I searched for the share of Al replaced by Ga at which the maximum zone-centre vibration frequency of Al2AsP (R3m) is 331.38 cm⁻¹, give or take 5.00 cm⁻¹, using GFN1-xTB in tblite. Runs are possible at 0, 25, 50, 75 and 100 % and at no setting in between.

The first run, at 25 %, gave 426.87 cm⁻¹. Too high, but with only one run I couldn't tell which way to move. A second run at 75 % gave 400.83 cm⁻¹. Moving further in the same direction, to 100 %, gave 333.70 cm⁻¹. This lands close enough to the target of 331.38 cm⁻¹, and the search ended after three runs.